Pressure needed to reach a target shortest interatomic distance in NbAs (I4_1md)

The task is to find the pressure at which NbAs (I4_1md) has a shortest interatomic distance of 2.478 Å, to within 0.010 Å. The calculations use PBE in the unnamed plane-wave code. The data set covers the settings -2, -1, 0, 0.3, 0.7, 1.5, 1.8, 3, 4.2, 5, 7.5, 9, 10, 18, 30, 45 and 60 GPa and no others.

A first calculation at 0 GPa yields 2.631 Å. Because pressure usually brings the atoms closer together, a result that is too high tells us which side to search on. The next run uses 3 GPa and gives 2.616 Å. A straight line through the last two runs reaches the target at about 30.60 GPa. The nearest available setting is 30 GPa, which gives 2.517 Å. Drawing a straight line through the last two points gives about 40.64 GPa for the target. The nearest setting we can use is 45 GPa. It gives 2.480 Å. This is within the tolerance, so the search ends here.

For reference, the runs described in this section are listed below in the order they were performed.

| pressure (GPa) | shortest distance (Å) |
|---|---|
| 0 | 2.631 |
| 3 | 2.616 |
| 30 | 2.517 |
| 45 | 2.480 |